A search was made for the pressure at which the minimum optical phonon frequency of H13C14S2N2 (P-1) equals 52 cm⁻¹ to within 1 cm⁻¹, using r2SCAN+D3(BJ) as implemented in the unnamed code. Calculations are available only at 0, 1.5, 3 and 4.5 GPa, so the search is confined to these settings.

The first calculation, at 0 GPa, gives 33 cm⁻¹. With the first run placed at one end of the range of settings and its result too low, the remaining candidates all lay on one side, and the following run, at 3 GPa, gave 47 cm⁻¹.

According to a linear estimate from the last two runs, the target lies near 4.1 GPa. At 4.5 GPa, the nearest setting available, the calculation yields 52 cm⁻¹. That result falls within the tolerance, which brought the search to an end.